We ask what pressure brings the lattice parameter c of LaCu4Pd (R3m) to 13.1720 Å, allowing a deviation of 0.0300 Å. The answer is sought through calculations with PET-OMat-S in UPET. It should be kept in mind that the available settings are restricted to 0, 3, 6, 9 and 12 GPa, and no calculation can be performed between or beyond them.

At 6 GPa, the starting point, the result is 13.0105 Å. It is known that pressure usually shortens the lattice parameters. With the current value too low, this fixes the side on which the search must continue, and the run with 0 GPa returned 13.3704 Å. The last two runs, joined by a straight line, suggest that the target is reached at about 3.3 GPa. We therefore take 3 GPa, the nearest setting, and obtain 13.1640 Å. This lies within the tolerance, and the search ends here.

For reference, the table below lists every run discussed so far, arranged in the sequence in which each was made.

| pressure (GPa) | c (Å) |
|---|---|
| 6 | 13.0105 |
| 0 | 13.3704 |
| 3 | 13.1640 |